We have 12 crystals of space group P1 and want one whose bulk modulus is 47.32 GPa, give or take 5.00 GPa. We calculate the bulk modulus for one candidate after another with SevenNet-0 in SevenNet.

Here is the mean nearest-neighbour distance for each candidate, taken from earlier calculations.

| candidate | mean nearest-neighbour distance (Å) |
|---|---|
| Cd4TeSeS2 | 2.62 |
| Zr3HfO8 | 2.10 |
| Al2In4SbAs4P | 2.53 |
| Y2TaNbO8 | 2.04 |
| Be2SiGeAs2P2 | 2.23 |
| ZnCd2HgS4 | 2.47 |
| AlGaInSb3 | 2.73 |
| La3Y3TaNbO14 | 2.13 |
| ScAlGa4In2O12 | 1.91 |
| Na6Li2HfO6 | 2.12 |
| ZrSi2GeN4O2 | 1.74 |
| Na8GeSnO6 | 2.15 |

Earlier results for crystals of space group P1 show that those with a larger mean nearest-neighbour distance mostly have a lower bulk modulus. We use that to pick which candidate to try.

Our first calculation, for AlGaInSb3, gives a bulk modulus of 35.18 GPa. That lands too low. We choose Cd4TeSeS2, which has a smaller mean nearest-neighbour distance of 2.62 Å, and get 41.76 GPa. The linear estimate from our last two results points to a mean nearest-neighbour distance of about 2.53 Å. We take Al2In4SbAs4P, nearest at 2.53 Å, and get 49.48 GPa. This crystal meets 47.32 GPa, and we need to look no further.